C-axis Drude plasma energy across crystals that contain cobalt and the search for a target value

Using PBEsol in VASP 6.6.1, the c-axis Drude plasma energy of 10 crystals that contain cobalt is calculated one at a time until one comes to 5.63 eV, within 0.10 eV. For reference, these are the Fermi velocities of the candidates, known from earlier calculations:

```
candidate  structure  mean Fermi velocity (×10⁵ m/s)
MnCoPdPt        P4mm                             3.1
TaCo2Ru       P4/mmm                             3.3
CoCu2Ag          R3m                             4.1
CoCuPdSn        P3m1                             1.6
In2CoCu       P4/mmm                             5.8
CoNiCu2        I-4m2                             2.1
CoIr            R-3m                             4.1
TaCoRu2       P4/mmm                             4.0
AlCo2Ir       P4/mmm                             2.6
AlCoPt2          R3m                             3.0
```

Earlier results for crystals that contain cobalt show that those with a higher Fermi velocity mostly have a higher c-axis Drude plasma energy, so I used that to guide the choice.

1. I started with CoIr, which gave 7.50 eV.
2. Too high, so the search moved to a lower Fermi velocity. The next candidate, AlCo2Ir with 2.6 ×10⁵ m/s, gave 3.99 eV.
3. Drawing a straight line through the last two results, the target should lie near a Fermi velocity of 3.3 ×10⁵ m/s. The closest remaining candidate is TaCo2Ru (3.3 ×10⁵ m/s), which gave 5.69 eV.

Since that is close enough to 5.63 eV, this crystal is the one the search was meant to find, and the search ends after three runs.